So, for Nb3MoN4 (P-6m2), we're looking for the biaxial strain in the (0001) plane where the mean nearest-neighbour distance comes out at 2.1987 Å, within 0.0007 Å. Each run is a rev-vdW-DF2 calculation in VASP 6.6.1. Before guessing, remember that the setting can only be 0, +0.5, +1 and +1.5 %, because those are the runs we are able to do.

At 0 %, the first calculation comes out at 2.1890 Å.

So far the result is too low. We know that stretching a crystal usually moves its atoms apart. That points us to +0.5 %, which comes out at 2.1936 Å.

From a linear estimate based on the last two runs, the target should be near +1.05 %, so the next run is at +1 %, the nearest available, giving 2.1983 Å.

Close enough to 2.1987 Å, and the search ends after three runs.